For CaF2 (fluorite), the question was which biaxial strain in the (001) plane would bring the density to 3.14 g/cm³, within 0.01 g/cm³. Runs with PBEsol in VASP 6.6.1 were made to settle it. Runs could be carried out only at -2.4, -1.2, 0, +1.2 and +2.4 %, so the search was restricted to these settings.

A first run was made at 0 %. It gave 3.25 g/cm³. Given a value that was too high, and given that stretching a crystal usually lowers its density, the search moved to +1.2 %. The calculation returned 3.19 g/cm³. From the last two runs, a linear estimate put the target at about +2.2 %. The nearest setting we could use was +2.4 %. It gave 3.14 g/cm³. The value was within the tolerance of the target, which ended the search.

For reference, the runs were tabulated as follows, in the sequence in which they were performed.

```
strain (%)  density (g/cm³)
0                      3.25
1.2                    3.19
2.4                    3.14
```